This part asks at which biaxial strain in the (0001) plane the band gap of GaInSeS (P3m1) comes to 0.25 eV, with a tolerance of 0.03 eV. To answer this, calculations were run with LDA in GPAW. A separate method, PBE+D3(BJ), was used to relax the crystal structures before these calculations were made. No settings other than -2.4, -1.2, 0 and +1.2 % can be used in the calculations.

A first run is made at 0 %, and it gives 0.44 eV.

Because the result is too high and the direction is not yet known, a second run is made at -2.4 %. This gives 0.86 eV.

Drawing a straight line through the last two results puts the target at about +1.1 %. The closest available setting is +1.2 %, and there the value is 0.26 eV.

The result is within the tolerance, so the search is complete after three runs.